### Progress on screening crystals that contain vanadium by degree of spin polarisation near the Fermi level

Which of these 10 crystals that contain vanadium has a degree of spin polarisation near the Fermi level of 12.7 %, within 3.0 %? We calculate the degree of spin polarisation near the Fermi level one candidate at a time with PW91 in FLEUR MaX-R8.1. Before these calculations, we relaxed all structures with PBEsol.

Below is the mean atomic mass for every candidate, known before the search starts.

| candidate | structure | mean atomic mass (u) |
|---|---|---|
| HfVO4 | Cmmm | 49 |
| TiVO4 | Cmmm | 27 |
| VO2 | P4_2/mnm | 28 |
| ZrVGe2 | P4/mmm | 72 |
| ScZrVMn | Pmmm | 61 |
| V3Se4 | C2/m | 67 |
| V2SnPbH2 | Pmm2 | 72 |
| VPd3 | I4/mmm | 93 |
| VPt3 | I4/mmm | 159 |
| V3Te4 | C2/m | 95 |

In earlier results for crystals that contain vanadium, those with a higher mean atomic mass have tended to show a lower degree of spin polarisation near the Fermi level, and we use that to choose the next candidate.

We began with TiVO4, whose degree of spin polarisation near the Fermi level comes out at 99.0 %.

The value is too high, so we went for V3Te4, which has a higher mean atomic mass of 95 u. It gives 15.6 %.

This is the one we were looking for, found after two runs.